Which of 11 crystals that contain germanium has a formation energy of −0.59 eV/atom, within 0.10 eV/atom? We calculate formation energy for one candidate at a time, at the MACE-MPA-0 level with MACE.

Earlier calculations give the volume per atom of each candidate, as listed below.

```
candidate,structure,volume per atom (Å³)
GeSn5N8,Pm,16.312
TaPdGe,P-62m,15.924
BaSrCaMgGe2O8,P3m1,14.049
VGeSnC,P3m1,18.097
MgGeN2,Pna2_1,12.201
TiMoGe4,P2/c,15.774
Co2Ni2SiGe3,P1,13.107
HfIn2GeO7,Cm,14.622
Ti3V2Ge3,P6_3/mcm,15.190
Hf2GeSnC2,P3m1,18.578
Ge5Sn4Pb,R3m,29.858
```

Guided by earlier results for crystals that contain germanium, in which a larger volume per atom mostly accompanies a higher formation energy, the search picks candidates accordingly.

The first candidate, Co2Ni2SiGe3, gives a formation energy of −0.34 eV/atom.

A smaller volume per atom is needed, and MgGeN2 (12.201 Å³) is calculated next, returning −0.65 eV/atom.

Since this agrees with the target of −0.59 eV/atom, the search ends with this crystal.